Finding a target mean nearest-neighbour distance among crystals that contain zinc

This search goes through 13 crystals that contain zinc, calculating the mean nearest-neighbour distance of each in turn with SevenNet-0 in SevenNet 0.13.0, until one reaches 1.987 Å within 0.030 Å. Listed below: the known mean atomic mass of all candidates.

| candidate | structure | mean atomic mass (u) |
|---|---|---|
| Mg2ZnO3 | P-6m2 | 27.0 |
| Zn2Co3Ni3C2 | R-3m | 50.8 |
| MnZn3 | Cu3Au type | 62.8 |
| ZnCd3O4 | P-43m | 58.3 |
| Mn3Zn4Cu | Im-3m | 61.2 |
| MgZn2Te3 | Pmm2 | 89.6 |
| ScZn2Al3O8 | R-3m | 27.5 |
| MgZn2CuO4 | P-42m | 35.3 |
| MgZn3O4 | Cm | 35.6 |
| MgZn5Sb4 | P-42m | 83.8 |
| Sr2ZnPdO4 | P4/mmm | 51.4 |
| CsZnH3 | cubic perovskite | 40.3 |
| Ca3ZnO4 | Pm-3m | 31.2 |

For crystals that contain zinc, a higher mean atomic mass has mostly gone with a larger mean nearest-neighbour distance in earlier results. The choice is guided by that.

First up: MgZn5Sb4, with a mean nearest-neighbour distance of 2.751 Å. Too high. Turning to a lower mean atomic mass, the next candidate is MgZn2CuO4 (35.3 u), which gives 1.992 Å. With a result matching 1.987 Å, this crystal is the one looked for. It took two runs.